# CaF2 (fluorite): shear strain between [110] and [001] required for a given mean nearest-neighbour distance

The question was at which shear strain between [110] and [001] the mean nearest-neighbour distance of CaF2 (fluorite) would be 2.335 Å, with a tolerance of 0.002 Å. It was answered by runs with SCAN in VASP 6.6.1. The runs were restricted to the following settings: 0, +1.12, +2.25 and +3.38 %.

At 0 %, the starting point, the result was 2.347 Å. The value from the first run was too high, and that run had already used a setting at the limit of the range. This left settings on one side only. The run with +1.12 % gave 2.338 Å. The result had moved toward the target without reaching it, so +2.25 %, further in the same direction, was tried next and gave 2.330 Å. +1.12 % and +2.25 % were neighbouring settings, and the target of 2.335 Å lay between their results, but neither result was within the tolerance. The closer one came from +1.12 %, with 2.338 Å. A straight line between the two results reached 2.335 Å at about +1.5 %.

The runs were entered in the following table in the order in which they were performed.

```
strain (%)  mean nearest-neighbour distance (Å)
0                                         2.347
1.12                                      2.338
2.25                                      2.330
```